# Adjustment of biaxial strain in the (0001) plane to reach a specified mean nearest-neighbour distance for ZnO (wurtzite)

The biaxial strain in the (0001) plane required for the mean nearest-neighbour distance of ZnO (wurtzite) to reach 2.0127 Å, within a tolerance of 0.0010 Å, is located by a series of SevenNet-l3i5 runs in SevenNet. The search was confined to the discrete settings 0, +1.2, +2.4 and +3.6 %.

A value of 2.0034 Å results from the initial calculation at 0 %. The current value was too low. Given that stretching a crystal usually moves its atoms apart, a run at +1.2 % was carried out, and 2.0131 Å was found. The result falls within the tolerance, and the search was terminated at this point. The setting corresponding to exactly 2.0127 Å is estimated by interpolation at roughly +1.15 %.